## The band gap across crystals that contain chlorine and how to hit a target

To find which of 10 crystals that contain chlorine has a band gap of 6.7 eV within 0.2 eV, we run HSE03 calculations in the unnamed code, one candidate at a time. We used crystal structures relaxed earlier with PBE+D3(BJ).

For guidance, the table below gives the known mean atomic mass of every candidate.

<table>
<tr><th>candidate</th><th>structure</th><th>mean atomic mass (u)</th></tr>
<tr><td>Zn6Sb3BrCl2</td><td>P31m</td><td>75.70</td></tr>
<tr><td>Zn6Bi3BrCl2</td><td>P31m</td><td>97.50</td></tr>
<tr><td>Ir2Br3Cl3</td><td>Pm</td><td>91.31</td></tr>
<tr><td>CdCl2</td><td>R-3m</td><td>61.10</td></tr>
<tr><td>Sb2Br3Cl3</td><td>Pm</td><td>73.70</td></tr>
<tr><td>InCuCl4</td><td>P2/m</td><td>53.36</td></tr>
<tr><td>Zn6As3BrCl2</td><td>P31m</td><td>63.99</td></tr>
<tr><td>MgCl2</td><td>R-3m</td><td>31.74</td></tr>
<tr><td>ZnCl2</td><td>R-3m</td><td>45.43</td></tr>
<tr><td>Zn6P3BrCl2</td><td>P31m</td><td>53.00</td></tr>
</table>

Earlier results for crystals that contain chlorine show that those with a higher mean atomic mass mostly have a smaller band gap, which helps guide the choice here. Starting with Ir2Br3Cl3, the calculation gives 2.3 eV. Since the result is below the target, the next candidate should have a lower mean atomic mass. We pick InCuCl4 (53.36 u), which gives 1.9 eV. Here the trend fails: InCuCl4 lands further from the target, so factors other than the mean atomic mass must play a part. The search goes on. With the result below the target, we try MgCl2, whose mean atomic mass of 31.74 u is lower. Its result is 6.7 eV. That meets the target: MgCl2 gives 6.7 eV, after three runs in total.